**Search for a target density of states near the Fermi level among crystals that contain gallium**

We sought the crystal among 14 crystals that contain gallium whose density of states near the Fermi level is 0.20 states/eV per atom, within 0.01 states/eV per atom. The density of states near the Fermi level was calculated for one candidate at a time with rev-vdW-DF2 in Quantum ESPRESSO.

Earlier calculations provide the mean nearest-neighbour distance for every candidate. These values are given in the following table.

| candidate | structure | mean nearest-neighbour distance (Å) |
|---|---|---|
| GaAuH4 | Cmmm | 1.61 |
| GaGe2BiS5 | P3m1 | 2.63 |
| GaCCl | P-3m1 | 2.02 |
| Ga2B2PN3 | Pmm2 | 1.71 |
| Ga2SbBr | P-6m2 | 2.68 |
| Ga2Ge2Se5 | P-3m1 | 2.65 |
| GaAuIN | R3m | 2.51 |
| GaTe | R-3m | 2.57 |
| GaCBr | P-3m1 | 2.08 |
| Ga2BiBr | P-6m2 | 2.71 |
| GaBAsN | P3m1 | 2.10 |
| GaGe2SbTe5 | P3m1 | 2.93 |
| Ga2PN | P-3m1 | 2.30 |
| AlGaB2N4 | P3m1 | 1.70 |

For crystals that contain gallium, earlier results indicate that the density of states near the Fermi level is mostly higher where the mean nearest-neighbour distance is larger. The choice of candidates follows this trend.

For the first candidate, AlGaB2N4, the density of states near the Fermi level came out as 0.17 states/eV per atom. The value was too low. The next candidate, Ga2B2PN3, has a larger mean nearest-neighbour distance of 1.71 Å, and it gave 0.20 states/eV per atom. After two runs, Ga2B2PN3 gave 0.20 states/eV per atom, which meets the target of 0.20 states/eV per atom.